Target elastic constant C11 among crystals that contain tungsten

The search covers 9 crystals that contain tungsten and looks for an elastic constant C11 of 440 GPa within 7 GPa. Each candidate is calculated in turn with PET-MAD-S 1.6 in UPET 0.3.1.

The following mean nearest-neighbour distances come from earlier calculations on the candidates.

| candidate | mean nearest-neighbour distance (Å) |
|---|---|
| TaWGe4 (P4/mmm) | 2.719 |
| HfWN2 (P-6) | 2.093 |
| TiRuWC (P-6m2) | 2.257 |
| TiWCN (R3m) | 2.127 |
| K2WCl6 (Fm-3m) | 2.608 |
| TaNb3WC5 (R3m) | 2.220 |
| HfRuWC (P-6m2) | 2.316 |
| TiNb3WC5 (R3m) | 2.203 |
| Cu2WSnO6 (R-3) | 1.960 |

For crystals that contain tungsten, the elastic constant C11 is mostly lower where the mean nearest-neighbour distance is larger, according to earlier results. The next candidate is chosen on this basis.

1. Starting with HfRuWC, the result is 413 GPa.
2. The result lies below the target, so the search moves to a smaller mean nearest-neighbour distance. TiRuWC, at 2.257 Å, gives 427 GPa.
3. The last two results give a linear estimate of about 2.202 Å for the mean nearest-neighbour distance, so TiNb3WC5, at 2.203 Å, is next. It gives 451 GPa.
4. The linear estimate from the last two results is a mean nearest-neighbour distance of about 2.228 Å. The closest candidate left is TaNb3WC5, at 2.220 Å, which gives 436 GPa.

This is the crystal being looked for. The search ends after four runs.